Which of 14 crystals that contain phosphorus has a minimum direct gap of 0.9 eV, within 0.1 eV? We calculate the minimum direct gap one candidate at a time with rSCAN in VASP. From earlier calculations we already know the volume per atom of each candidate:

```
candidate,structure,volume per atom (Å³)
In4As3P,Cm,27.741
Ag6BiPS6,R3,21.933
Ga4As3P,Cm,22.114
AlGa2P3,Imm2,20.294
GaB3P4,P-43m,13.606
AlGaIn3As3P2,Cm,24.928
MgSiP2,I-42d,20.718
LiMgP,half-Heusler,17.747
In2AsP,R3m,27.047
AlPO4,P3_221,12.883
K2AuP,Cmcm,27.980
Al4As3P,Amm2,22.215
Al4As3P,Cm,22.216
Al3As2P,P3m1,22.013
```

In earlier results for crystals that contain phosphorus, volume per atom and minimum direct gap mostly move in opposite directions: a larger volume per atom tends to mean a smaller minimum direct gap.

For Al4As3P (Cm), the first candidate, we obtain 2.1 eV.

That is too high, so the next candidate should have a larger volume per atom: AlGaIn3As3P2, with 24.928 Å³. It gives 0.9 eV.

This is close enough, so the search ends with this crystal after two runs.